Selection from crystals that contain cadmium by bulk modulus

Calculations with PET-OMat-S in UPET are performed on one candidate at a time to find which of 11 crystals that contain cadmium has a bulk modulus of 56.27 GPa, within 2.00 GPa. As a starting point, the volume per atom of each candidate, as determined in earlier calculations, is shown below.

| candidate | structure | volume per atom (Å³) |
|---|---|---|
| V2Cd2O7 | C2/m | 14.89 |
| Zn3Cd2TeS4 | Imm2 | 24.20 |
| Cd2TeS | P-4m2 | 30.99 |
| Cd2Co3Ni3N2 | P4mm | 11.46 |
| MgSc4CdSe8 | F-43m | 25.77 |
| Cd2GeSnAs4 | Aem2 | 28.20 |
| Cd2CuAg3I8 | C2 | 38.78 |
| MgCd5Te4Se2 | P3m1 | 33.83 |
| ZrCdSeO2 | P4/mmm | 18.84 |
| Na2Cd3Se4 | P-43m | 29.41 |
| Ca2MgCdO4 | P3m1 | 15.42 |

Earlier results for crystals that contain cadmium show that those with a larger volume per atom mostly have a lower bulk modulus. This trend was used to guide the choice of candidates.

1. A value of 80.70 GPa is found for the first candidate, V2Cd2O7.
2. To lower the result, a crystal with a larger volume per atom is selected: ZrCdSeO2 (18.84 Å³). Its calculation yields 90.17 GPa.
3. The value for ZrCdSeO2 does not follow the rule of thumb and lies further from the target. Other factors besides the volume per atom must therefore play a role, and the search goes on. To lower the result, a crystal with a larger volume per atom is selected: MgSc4CdSe8 (25.77 Å³). Its calculation yields 57.50 GPa.

This crystal is therefore the one that was sought, and the search was concluded after three runs.